On the pressure required for a specified band gap in AlB3PN3 (Imm2)

The aim is to determine the pressure at which the band gap of AlB3PN3 (Imm2) reaches 1.246 eV to within 0.009 eV. The question is addressed through calculations with r2SCAN in GPAW. The crystal structures used in these calculations had previously been relaxed with rev-vdW-DF2. Runs were possible at 0, 1.5, 3, 4.5 and 6 GPa only, and the discussion below is confined to these settings.

Beginning at 0 GPa, the first run returns 1.502 eV. An extreme setting was chosen for the first run, and the result exceeds the target. Consequently the search is confined to one side of the range. The next run, at 3 GPa, returns 1.318 eV. From the last two runs, a linear estimate gives about 4.2 GPa. Of the available settings, 4.5 GPa lies closest, and it yields 1.262 eV. The last step moved the value in the right direction but not far enough. The next calculation is therefore made further on, at 6 GPa, and gives 1.219 eV. The results for the adjacent settings 4.5 GPa and 6 GPa bracket the target of 1.246 eV, and no setting lies between them. Since neither result is within the tolerance, the search concludes without success. The best available setting is 4.5 GPa, which gives 1.262 eV, while linear interpolation places the target at about 5.1 GPa.